The task was to find which of 13 crystals that contain titanium has a maximum zone-centre phonon frequency without LO shift of 568 cm⁻¹, within 10 cm⁻¹. The maximum zone-centre phonon frequency without LO shift was calculated for one candidate at a time with PET-MAD-S 1.6 in UPET. The mean atomic mass of each candidate was already known and is listed below.

| candidate | structure | mean atomic mass (u) |
|---|---|---|
| TiWO5 | I4mm | 44.53 |
| ZrTiN | Pmn2_1 | 51.03 |
| TiTaMo2 | P2/m | 105.18 |
| TiTa5C6 | Pmmm | 85.39 |
| Ti3Cu5IrW | Amm2 | 83.74 |
| ZrTi2N3 | Immm | 38.16 |
| TiW | P2_1/m | 115.85 |
| Ti4Pd3PtSi8 | Pm | 58.16 |
| Ti2Ni | antifluorite | 51.48 |
| TiTaNb2 | Heusler | 103.66 |
| TiAlRu2 | Heusler | 69.25 |
| Ti4AlBiC2 | P-6m2 | 56.43 |
| HfTi7Si8 | Pmmm | 46.14 |

For crystals that contain titanium, earlier results indicated that the maximum zone-centre phonon frequency without LO shift was mostly lower where the mean atomic mass was higher. The search made use of this.

1. The search started with Ti3Cu5IrW, which gave 279 cm⁻¹.
2. Since the value fell short of the target, ZrTiN was chosen for its lower mean atomic mass of 51.03 u. The result was 574 cm⁻¹.

This crystal fulfilled the target, 568 cm⁻¹, and the search ended after two runs.